The task is to find the pressure at which the volume per atom of YSb (rock salt) reaches 29.1 Å³, within 0.1 Å³. Each run is a PBE calculation in GPAW. Calculations can be performed at 0, 1.5, 3 and 4.5 GPa only.

The initial run is made at 0 GPa and gives 29.8 Å³. It is known that pressure lowers the volume per atom. As the value so far is too high, 1.5 GPa is the appropriate next setting. It yields 29.1 Å³. The result matches the target 29.1 Å³ within the tolerance, so no further runs are needed.